### Tuning the volume per atom of Ca2TaSbO6 (I4/m) by pressure

Which pressure gives Ca2TaSbO6 (I4/m) a volume per atom of 13.82 Å³, within 0.04 Å³? Runs with PET-OMat-S in UPET are used to find it. Runs are available only at 0, 2, 4 and 6 GPa.

Starting at 0 GPa, the calculation gives 13.95 Å³. So far the result is too high. Because pressure lowers the volume per atom, the search moved to 4 GPa. That run gave 13.55 Å³. A straight line through the last two runs reaches the target at about 1.3 GPa. The nearest available setting is 2 GPa. It gives 13.74 Å³. The result for 0 GPa lies on one side of 13.82 Å³, and the result for 2 GPa lies on the other. No setting lies between 0 GPa and 2 GPa. Neither result is close enough. The nearer result belongs to 2 GPa and is 13.74 Å³. A linear estimate for the target setting is about 1.2 GPa.

The runs are summarized in the table below. They appear in the order in which they were carried out.

| pressure (GPa) | volume per atom (Å³) |
|---|---|
| 0 | 13.95 |
| 4 | 13.55 |
| 2 | 13.74 |